## Tuning the minimum direct gap of Mg2Zn2SeS3 (P3m1) through the biaxial strain in the (10-10) plane

The question addressed by these revPBE+SOC calculations in GPAW 26.7.0 is at which biaxial strain in the (10-10) plane the minimum direct gap of Mg2Zn2SeS3 (P3m1) equals 2.00 eV, within a tolerance of 0.01 eV. Structural relaxation was carried out in advance with PBEsol, and the values were calculated for those structures. Only the settings 0, +0.8, +1.6 and +2.4 % were available for the runs.

A first calculation at 0 % returns 2.07 eV. The opening run sat at one end of the available settings, and the value it produced was too high. The remaining candidates all lie on one side, so +0.8 % comes next. Its result is 2.00 eV. This meets the target of 2.00 eV within the tolerance, so the search stops after two runs.